The mean nearest-neighbour distance of NbP (I4_1md) should come to 2.539 Å, within 0.001 Å. I search over the share of Nb replaced by Ta, with PET-OMat-S in UPET 0.3.1. I have no settings other than 0, 25, 50, 75 and 100 % to work with.

The first run, at 0 %, gives 2.548 Å.
Since the first run sat at an extreme setting and gave too high a value, only one direction is left to search. The next run used 50 %. It gave 2.539 Å.
That meets the target of 2.539 Å, and I end the search.